Using GPAW with PBE, we look for the share of S replaced by Se at which the density of LiSbS2 (P2_1/m) comes to 4.220 g/cm³, to within 0.060 g/cm³. Sampling is restricted to 0, 25, 50, 75 and 100 %, with nothing in between.

The search begins at 75 %, with a result of 4.536 g/cm³. With the value above target and no direction yet known, a run at 100 % follows and yields 4.837 g/cm³.

By a linear estimate, the target lies at about 49 %. Running at the nearest setting, 50 %, yields 4.228 g/cm³. The target of 4.220 g/cm³ is met within the tolerance, and the search is complete after three runs.

Below, the runs appear in the sequence in which they were carried out.

| share replaced (%) | density (g/cm³) |
|---|---|
| 75 | 4.536 |
| 100 | 4.837 |
| 50 | 4.228 |